# Selecting among crystals with the rock-salt structure by minimum direct gap

This section looks for one among 11 crystals with the rock-salt structure with a minimum direct gap of 2.914 eV, within 0.100 eV. Candidates are calculated one at a time with rev-vdW-DF2 in VASP. Below, the mean nearest-neighbour distance of each candidate is given. All values stem from earlier calculations.

```
candidate  mean nearest-neighbour distance (Å)
ZnO                                       2.15
BaTe                                      3.50
CaTe                                      3.17
BN                                        1.75
SrS                                       3.01
LiH                                       2.00
PbTe                                      3.26
BaS                                       3.19
PbSe                                      3.08
MgS                                       2.60
BaSe                                      3.30
```

Among crystals with the rock-salt structure, the mean nearest-neighbour distance and the minimum direct gap mostly move in opposite directions. So a larger mean nearest-neighbour distance points to a smaller minimum direct gap. This guides the next choice.

The first candidate is MgS. Its minimum direct gap comes out as 3.752 eV.

Since this is too high, SrS is chosen next. Its mean nearest-neighbour distance, 3.01 Å, is larger. It gives 2.861 eV.

This crystal fits. Two runs were made in all.